Candidates are 10 crystals that contain scandium. Want density at 6.48 g/cm³, within 0.09 g/cm³. PET-OMAD-S in UPET, one at a time. Candidates and their mean atomic mass, known in advance:

| candidate | structure | mean atomic mass (u) |
|---|---|---|
| ScPb2PS6 | Fm-3m | 68.3 |
| ScNbSe3 | R-3 | 75.0 |
| Sc2AlN3 | Immm | 26.5 |
| ScNbO4 | P-4m2 | 33.6 |
| YScCu2 | P4/mmm | 65.2 |
| YScAl2N4 | P2/m | 30.5 |
| ScGa2In3N6 | P3m1 | 51.1 |
| ScCdPS | R3m | 55.1 |
| Sc2TaNbSe6 | R3 | 83.8 |
| ScInHgC2 | P-4m2 | 76.9 |

For crystals that contain scandium, a higher mean atomic mass mostly goes with a higher density. That is from earlier results. We use it to pick the next candidate.

1. First calculation, ScNbO4: 5.36 g/cm³.
2. Under target, so higher mean atomic mass next. Candidate ScGa2In3N6, mean atomic mass 51.1 u. Result: 6.10 g/cm³.
3. From the last two results, a straight line points to a mean atomic mass of about 60.1 u. Ran ScCdPS (55.1 u): 3.67 g/cm³.
4. Result for ScCdPS went the wrong way. Mean atomic mass alone does not decide it. Continuing. Under target, so higher mean atomic mass next. Candidate Sc2TaNbSe6, mean atomic mass 83.8 u. Result: 6.45 g/cm³.

The crystal we looked for is found. The search ends.